Among 12 crystals of two elements, we look for one with a bulk modulus of 256 GPa, within 9 GPa. Each candidate is calculated in turn, using r2SCAN+D3(BJ)-ATM in the unnamed code. We already have the mean nearest-neighbour distance for each candidate from previous calculations:

| candidate | mean nearest-neighbour distance (Å) |
|---|---|
| InP (zinc blende) | 2.548 |
| SiSn (NiAs type) | 2.814 |
| HfO2 (rutile) | 2.084 |
| MgCl2 (R-3m) | 2.499 |
| Al2O3 (R-3c) | 1.852 |
| SnO2 (rutile) | 2.054 |
| ZrC (rock salt) | 2.350 |
| V2O5 (Pmmn) | 1.686 |
| RuSe2 (Pa-3) | 2.472 |
| InSe (P-6m2) | 2.645 |
| GaS (NiAs type) | 2.616 |
| TaC (zinc blende) | 2.080 |

For crystals of two elements, previous results suggest that the bulk modulus is mostly lower where the mean nearest-neighbour distance is larger. The choice is guided by this.

For the first candidate, SiSn, the calculation gives 71 GPa. That is too low, so next we take a crystal with a smaller mean nearest-neighbour distance: TaC, whose mean nearest-neighbour distance is 2.080 Å. It gives 240 GPa. From a straight line through the last two results, the target should lie at a mean nearest-neighbour distance of about 2.011 Å. Among the remaining crystals, SnO2 is closest with 2.054 Å. Its result is 211 GPa. This is a step in the wrong direction: SnO2 departs from the target despite the rule of thumb. So the mean nearest-neighbour distance does not decide everything, and we carry on. To bring the value up, we pick Al2O3, whose mean nearest-neighbour distance of 1.852 Å is smaller. This yields 260 GPa. This result is within the tolerance of the target value, so the search stops, having needed four runs.